Among 9 elemental crystals, one is to be found whose Young's modulus equals 180 GPa within a tolerance of 8 GPa. The candidates are calculated one after another, with PBE+rVV10L in VASP.

The mean nearest-neighbour distance of each candidate is known from earlier calculations and is listed in the table below.

```
candidate	structure	mean nearest-neighbour distance (Å)
Bi	Pm-3m	3.256
Pt	fcc	2.796
Ni	fcc	2.477
Fe	fcc	2.453
Ge	Pm-3m	2.708
Au	fcc	2.923
Te	P3_221	2.915
As	Pm-3m	2.721
Ta	bcc	2.867
```

Earlier results for elemental crystals show that those with a larger mean nearest-neighbour distance mostly have a lower Young's modulus. This is used to guide the choice of the next candidate.

The search is begun with Fe, for which 360 GPa is obtained. As the result is too high, Ta is taken next, its mean nearest-neighbour distance of 2.867 Å being larger. The calculation gives 183 GPa. Since the target of 180 GPa is met within the tolerance, this crystal is taken as the answer.